### Screening of crystals that contain tungsten for a target density of states near the Fermi level

Among 12 crystals that contain tungsten, a crystal with a density of states near the Fermi level of 0.7 states/eV per atom, within 0.1 states/eV per atom, is sought. Candidates are calculated one after the other with rev-vdW-DF2 in VASP. The structures used here had been relaxed beforehand with PBEsol. The following table gives the mean atomic mass, already known, for each candidate.

| candidate | structure | mean atomic mass (u) |
|---|---|---|
| RuWO4 | Cmmm | 58.2 |
| WB2 | R-3m | 68.5 |
| NbAl6W | C2/m | 54.8 |
| CoNiPtW | Pmmm | 124.1 |
| TiAl6W | C2/m | 49.2 |
| TiRh2W | P4/mmm | 109.4 |
| Rb2TlWF6 | Fm-3m | 67.3 |
| Cs2TlWF6 | Fm-3m | 76.8 |
| WMoB8 | C2/m | 36.6 |
| Nb7W | I4/mmm | 104.3 |
| TiWPC | R3m | 68.7 |
| WN | WC type | 98.9 |

The selection is guided by a trend seen in earlier results for crystals that contain tungsten: where the mean atomic mass is higher, the density of states near the Fermi level is mostly higher as well.

A first calculation was made for Cs2TlWF6, giving 1.6 states/eV per atom.

The last result lies above the target, which points to a crystal with a lower mean atomic mass. WMoB8, at 36.6 u, produces 0.1 states/eV per atom.

Drawing a straight line through the last two results gives a mean atomic mass of about 52.7 u for the target. Among those left, NbAl6W (54.8 u) is nearest, and it yielded 0.4 states/eV per atom.

According to a straight line through the last two results, a mean atomic mass of about 73.0 u is needed. The nearest remaining candidate, TiWPC (68.7 u), gave 0.5 states/eV per atom.

At this stage the search is considered complete, with no crystal found. The results so far, read together with the search rule, point to a mean atomic mass between 68.7 u and 76.8 u. No untried candidate is located in that range. Of all the results, the one for TiWPC came closest, at 0.5 states/eV per atom. The total effort amounted to four runs.